**A crystal of the required density among crystals of space group Pm-3m**

We searched among 12 crystals of space group Pm-3m for one with a density of 5.17 g/cm³, within 0.30 g/cm³, calculating the density of one candidate at a time with PBE in VASP. The known mean atomic mass of each candidate is given below.

```
candidate,mean atomic mass (u)
Na4Ca3,30.31
Na4I,43.77
Tm3ZrO,122.80
LiP4Te3,64.20
Na3LaO3,36.55
Al4Co,33.37
Al3P5,29.48
Hf3ZnIr,158.61
Pd4Os,123.18
LuSc3F,65.77
Sc2Cu3,56.11
Li3OF,11.16
```

The choice was guided by earlier results for crystals of space group Pm-3m: among them, a higher mean atomic mass mostly came with a higher density. The search started with Na4Ca3. Its density was 1.11 g/cm³. The last value fell short of the target, so LiP4Te3, with its higher mean atomic mass of 64.20 u, was calculated next, giving 5.07 g/cm³. With the value inside the tolerance around the target of 5.17 g/cm³, this crystal was the answer, found after two runs.